### A search among crystals that contain hydrogen for a chosen minimum direct gap

Of 12 crystals that contain hydrogen, the aim was to identify one with a minimum direct gap of 3.237 eV, to within 0.100 eV. The minimum direct gap was obtained with r2SCAN in Quantum ESPRESSO 7.5, candidate by candidate. The structures used here had previously been relaxed with PBE. The following table lists the known mean atomic mass of each candidate.

| candidate | structure | mean atomic mass (u) |
|---|---|---|
| CsHSO4 | P2_1/c | 33 |
| LiHS | Pmc2_1 | 13 |
| Sr2H3I | P-3m1 | 51 |
| LiAgH2 | Pmn2_1 | 29 |
| CaHClO | P6_3mc | 23 |
| SrReH9 | P6_3/mmc | 26 |
| LiHO | Pmc2_1 | 8 |
| BaReH9 | P6_3/mmc | 30 |
| CsH | CsCl type | 67 |
| H4NF | P6_3mc | 6 |
| CaReH9 | P6_3/mmc | 21 |
| TaHO2 | P4/mmm | 53 |

In selecting candidates, I relied on the trend found earlier for crystals that contain hydrogen: those with a higher mean atomic mass mostly showed a smaller minimum direct gap.

For the first candidate, CaReH9, the calculation gave a minimum direct gap of 3.724 eV.

Since the result was too high, the next candidate was chosen with a higher mean atomic mass. This was SrReH9 (26 u), which gave 4.140 eV.

The calculation for SrReH9 did not follow the rule of thumb and led away from the target, so the mean atomic mass was not the only factor. Further candidates were then tried. As the result lay above the target, CsHSO4 was taken next for its higher mean atomic mass of 33 u, and it gave 5.926 eV.

For CsHSO4 the result went the wrong way, which showed that the mean atomic mass alone did not determine the outcome. The search was nevertheless continued. To bring the value down, the search moved to a higher mean atomic mass: CsH, with 67 u, gave 3.177 eV.

The search therefore ended with this crystal, which came within the tolerance of the target.